The aim is to identify, among 12 crystals of space group Pm that contain sulfur, one with a band gap of 0.7 eV (within 0.1 eV), calculating candidates one after another with r2SCAN in VASP. Prior to computing the properties, each structure was relaxed with PBEsol. The table that follows gives the mean atomic mass of each candidate, known in advance.

```
candidate     mean atomic mass (u)
TaVS5                           56
Ag2SeC2SN2                      47
Cd4TeSeS2                       90
Cu2SeC2SN2                      36
Y4S3O3                          50
Au2SeC2SN2                      70
Lu2Y2S3O3                       67
ZrCu2PbS4                       69
Hg4Te2SeS                      146
SbAsTe2S                        97
Mg2HgTeSeS                      81
Mg2Cd2TeSeS2                    68
```

The choice of candidates was guided by earlier results for crystals of space group Pm that contain sulfur, in which those with a higher mean atomic mass mostly show a smaller band gap.

For Hg4Te2SeS, the first candidate, the result is 0.0 eV.

Below target. Next is SbAsTe2S, chosen for its lower mean atomic mass (97 u), with the result 0.2 eV.

Since the value falls short, a candidate with a lower mean atomic mass comes next. That is Mg2HgTeSeS (81 u), which gives 0.9 eV.

Joining the last two results by a straight line gives an estimated mean atomic mass of about 86 u, and Cd4TeSeS2, with 90 u, is the closest candidate left. Its result is 0.7 eV.

Because this result lies within the tolerance, this crystal is the one sought, identified after four runs.